A crystal with the wanted lattice parameter a among crystals of space group P6_3mc that contain carbon

To find a lattice parameter a of 3.349 Å within 0.008 Å among 10 crystals of space group P6_3mc that contain carbon, we calculated the candidates one at a time with PET-OMat-S+D3(BJ) in UPET. The mean atomic mass is already known for every candidate and is listed below.

```
candidate  mean atomic mass (u)
VBiC2                        71
TaGaC2                       69
TaInC2                       80
GeSiC2                       31
TiGeC2                       36
HfSiC2                       58
VGaC2                        36
SiPbC2                       65
ZrSiC2                       36
TiSiC2                       25
```

Earlier results for crystals of space group P6_3mc that contain carbon show that those with a higher mean atomic mass mostly have a larger lattice parameter a. This helps decide which candidate to try next. A first calculation for TiSiC2 gives a lattice parameter a of 3.209 Å. Too low. We move to a higher mean atomic mass and try TiGeC2 (36 u), which gives 3.263 Å. A linear estimate from the last two results points to a mean atomic mass of about 54 u. The closest remaining candidate is HfSiC2, at 58 u, and it gives 3.344 Å. This crystal is the one we were after, and the search ends.